We search 8 crystals of space group P-3m1 for an effective electron mass of 0.79 mₑ, within 0.01 mₑ, calculating one candidate after another with PBEsol in VASP. For each candidate, the band gap is already known from earlier calculations, as listed here.

| candidate | band gap (eV) |
|---|---|
| Na2InCl3 | 2.64 |
| Li2SnO2 | 0.76 |
| SrCa2S3 | 2.17 |
| KIrS2 | 1.20 |
| Sr3SeO2 | 1.49 |
| Ba2SrF6 | 6.65 |
| Ba3Hf2TiO9 | 2.59 |
| Mg3SO2 | 0.40 |

The choice follows a trend seen for crystals of space group P-3m1. Earlier results show that a larger band gap mostly comes with a larger effective electron mass.

1. We start with Li2SnO2: 0.52 mₑ.
2. That is too low, so the next pick has a larger band gap: Na2InCl3, at 2.64 eV. It gives 0.79 mₑ.

This is the crystal we were after, found after two runs.